**Crystals of space group P6/mmm that contain oxygen screened by volume per atom**

Here we search 14 crystals of space group P6/mmm that contain oxygen for a volume per atom of 30.9 Å³. The tolerance is 0.8 Å³. We calculate one candidate after the other with PBE in the unnamed plane-wave code. The mean atomic mass is already known for every candidate. Here it is:

| candidate | mean atomic mass (u) |
|---|---|
| Ba2Hf2O | 129.53 |
| FeO2 | 29.28 |
| SrAl2O2 | 34.72 |
| Zn2SbO3 | 50.09 |
| Ta2Bi2O | 159.17 |
| MgBe2Te2O | 52.25 |
| WO3 | 57.96 |
| MgO5 | 17.38 |
| BaBi2O3 | 100.55 |
| BiO5 | 48.16 |
| Nb2SiO3 | 43.65 |
| Ge2TeO3 | 53.48 |
| ZrPb2O5 | 73.20 |
| Si5O | 26.07 |

Among crystals of space group P6/mmm that contain oxygen, a higher mean atomic mass mostly goes with a larger volume per atom, according to earlier results. That helps us pick the next candidate.

1. We begin with Ge2TeO3 and get 17.7 Å³.
2. This is too low, so we go to a crystal with a higher mean atomic mass. That is Ba2Hf2O, with 129.53 u. Its result is 30.6 Å³.

This is the crystal we were looking for.